The task is to find, among 14 crystals of space group Aem2, a crystal whose density is 6.30 g/cm³. A deviation of 0.30 g/cm³ is allowed. The calculations use r2SCAN in the unnamed plane-wave code, one crystal after another. We start from the mean atomic mass, which is known for all candidates:

| candidate | mean atomic mass (u) |
|---|---|
| YMgScO4 | 32 |
| Li2HgSiSe4 | 70 |
| Hf3TaSiC | 126 |
| CdCu2SnTe4 | 109 |
| TiZnCu2Se2S2 | 58 |
| CdCu2SiSe4 | 73 |
| CdCu2SiS4 | 49 |
| Al3In3Sb2AsP3 | 70 |
| CdCu2SiTe4 | 97 |
| ZrCdCu2Te4 | 105 |
| In2HgTe4 | 134 |
| VMoSi2Ge2 | 58 |
| Hf3TaSiGe | 136 |
| Al2GaInN4 | 37 |

Among crystals of space group Aem2, a higher mean atomic mass mostly goes with a higher density. This is known from earlier results, and it guides our choice. The search begins with CdCu2SiS4, which gives 4.22 g/cm³. We are too low. A crystal with a higher mean atomic mass should help. CdCu2SiSe4 has 73 u and gives 5.31 g/cm³. Fit a straight line to the last two results. The target then lies at a mean atomic mass of roughly 95 u. So we take CdCu2SiTe4, whose mean atomic mass is 97 u. It gives 5.70 g/cm³. A straight line through the last two results puts the target at a mean atomic mass of about 134 u. Of the crystals left, In2HgTe4 comes nearest, with 134 u. It gives 6.14 g/cm³. This is the crystal sought. We found it after four runs.